## A survey of crystals of three elements for a prescribed refractive index

Which of 15 crystals of three elements has a refractive index of 2.736, to within 0.050? To answer this, the refractive index is calculated with r2SCAN in the unnamed plane-wave code for one candidate at a time.

The candidates, together with their minimum direct gaps from earlier calculations, are listed below.

```
candidate,minimum direct gap (eV)
HfGeO4 (Cmmm),2.3
CaSiF6 (Fm-3m),8.3
BaMgC4 (Cmmm),2.7
BaTiF6 (R-3m),5.2
Al4AsP3 (Amm2),1.8
K2TiF6 (P-3m1),5.5
Zn2SeS (R3m),2.1
Al2BN3 (P6_3mc),5.1
KMgP (P4/nmm),2.4
SnPbO3 (cubic perovskite),3.3
TiSnO4 (I-4m2),3.1
Al2GeSe (I-42d),1.7
ThTi2O6 (C2/c),3.8
ZrHfO4 (P-4m2),4.9
Nb2MoO8 (Cmm2),2.1
```

The choice is guided by a trend in earlier results for crystals of three elements: those with a larger minimum direct gap mostly show a lower refractive index. KMgP is calculated first and gives 2.311. To raise the result, the search moves to a smaller minimum direct gap, selecting Al2GeSe (1.7 eV). The value obtained is 3.036. Since the value exceeds the target, the next candidate should have a larger minimum direct gap. The choice falls on Zn2SeS (2.1 eV), which gives 2.423. On a linear estimate, the target should be met at a minimum direct gap near 1.9 eV. Al4AsP3, with a minimum direct gap of 1.8 eV, is the nearest of the remaining crystals and gives 2.745. The result matches the target of 2.736, so this crystal is the one sought.